My question here is simple: what pressure brings the lattice parameter a of BaSe (rock salt) to 6.580 Å, give or take 0.004 Å? To find out, I ran r2SCAN calculations in GPAW 26.7.0. The settings available to me were limited to 0, 0.5, 1 and 1.5 GPa.

I started at 0 GPa and got 6.659 Å. So far the value was too high. It is well established that pressure usually shortens the lattice parameters, so the next setting to try was 0.5 GPa, and it gave 6.631 Å. A straight line through the last two runs reaches the target at about 1.41 GPa. The nearest setting available is 1.5 GPa, and it gives 6.580 Å. This is within the tolerance, so the search is over.